## The mean nearest-neighbour distance of Zr3Al3C5 (P6_3/mmc) as a function of biaxial strain in the (0001) plane

The aim is to determine at which biaxial strain in the (0001) plane the mean nearest-neighbour distance of Zr3Al3C5 (P6_3/mmc) reaches 2.133 Å, within 0.002 Å. This is addressed with calculations at the r2SCAN level in VASP. Calculations are available only at -1, 0, +1 and +2 %.

Initially, a run is made at +2 %. It returns 2.164 Å. So far the result is too high. It is known that stretching a crystal usually moves its atoms apart. The search therefore moves to +1 %, and the result there is 2.153 Å.

A linear estimate from the last two runs places the target at about -0.8 %. The run is made at -1 %, the nearest available setting, and gives 2.133 Å. The result meets the target of 2.133 Å within the tolerance, so the search stops after three runs.